The question was at which strain along [010] under uniaxial stress the volume per atom of Si7GeSn4 (Cm) comes to 24.602 Å³, within 0.030 Å³. We answered it with r2SCAN calculations in VASP 6.6.1. Only the settings -2, -1, 0, +1 and +2 % can be computed.

We started at +2 % and obtained 25.151 Å³.

So far the result is too high. It is known that stretching a crystal usually gives it more volume. The search therefore moves to +1 %. There the value is 25.014 Å³.

A straight line through the last two runs reaches the target at about -2.0 %. The nearest available setting is -2 %, which gave 24.612 Å³.

This lies within the tolerance of the target value. No further runs are needed.